At which shear strain between [1-100] and [11-20] does the band gap of Li2TaNbO6 (R3) reach 3.37 eV, within 0.01 eV? This is answered with PBE calculations in SIESTA. The calculations use structures relaxed earlier with PBEsol. The available settings are limited to 0, +1.5, +3 and +4.5 %.

First run, at +1.5 %: 3.42 eV.

The value is too high, and one run does not show the direction. A second run at +4.5 % gives 3.37 eV. The target was 3.37 eV. This result is within tolerance, and the search stops here.